The aim is to find, by calculation with PBEsol in VASP, the pressure for which the density of GaAgTe2 (I-42d) equals 6.02 g/cm³ within 0.01 g/cm³. Calculations are available at 0, 0.5, 1 and 2 GPa and at no other settings.

The first run, at 1 GPa, gives 6.14 g/cm³.

The value so far is too high. Since pressure raises the density, the next setting is 0 GPa, which gives 6.02 g/cm³.

The target of 6.02 g/cm³ is thereby met within the tolerance, after two runs in all.